## Selecting from crystals of space group P-4m2 by bulk modulus

Which of 14 crystals of space group P-4m2 has a bulk modulus of 160 GPa, within 5 GPa? We calculate the bulk modulus one candidate at a time with PET-OMat-S in UPET.

From earlier calculations, the candidates have the following values of volume per atom.

```
candidate   volume per atom (Å³)
Mg2SeS                      25.0
CdZnS2                      23.0
Hf2TiVMo8                   17.3
HfSiC2                      13.2
GaAgTe2                     31.8
ZnCdO2                      14.5
Ga2PN                       16.0
Hf2SiGeSe2                  18.6
FeCo3Ni3Ru                  11.4
La2O3                       18.9
In4SbAsP2                   29.6
ZrNbO4                      11.3
Ti2Pt2SiGe                  17.5
GeSn4C3                     19.3
```

Earlier results for crystals of space group P-4m2 show that those with a larger volume per atom mostly have a lower bulk modulus, which guides our choice among them.

1. CdZnS2 comes first, and its bulk modulus is 60 GPa.
2. The value is too low, and ZrNbO4, having a smaller volume per atom of 11.3 Å³, is therefore examined. It gives 163 GPa.

That matches the target of 160 GPa, so this is the crystal sought.